### Tuning the transverse strain of CrSe (wurtzite) by strain along [0001] under uniaxial stress

We search for the strain along [0001] under uniaxial stress that brings the transverse strain of CrSe (wurtzite) to 1.202 %. The tolerance is 0.100 %. All runs use PBEsol in Quantum ESPRESSO. Runs are possible only at -2, -1, +1 and +2 %.

The first run, at -1 %, gives 0.560 %.

So far the result is too low. Since a crystal that is stretched in one direction usually shrinks across it, the next run uses -2 %. The result is 1.144 %. This result meets the target. The search stops after two runs.